Task: tune the thickness of a film with (010) faces until LiPbIO (C2/m) has a mean nearest-neighbour distance of 2.120 Å, within 0.003 Å. All runs are MACE-MPA-0 in MACE 0.3.16. The available settings are limited to 4.1, 6.1, 8.1 and 10.1 Å, and the answer must be sought among these.

Run 1 at 6.1 Å gives 2.154 Å.

That is too high, and one run doesn't show which way to go, so we tried 4.1 Å next. It gives 2.120 Å.

That matches 2.120 Å within the tolerance. Search finished.